Target: a band gap of 5.712 eV for BN (P6_3/mmc), within 0.005 eV, to be reached by adjusting the number of layers. Runs use HSEsol in VASP. The crystal structures had been relaxed with r2SCAN+rVV10 before these calculations. The settings open to us are limited to 1, 2, 3 and 5 layers.

Run one is at 2 layers and gives 5.702 eV.

This falls short, and the right direction is not yet known. A second run at 1 layer gives 5.714 eV. 1 layer meets the target with 5.714 eV, after two runs.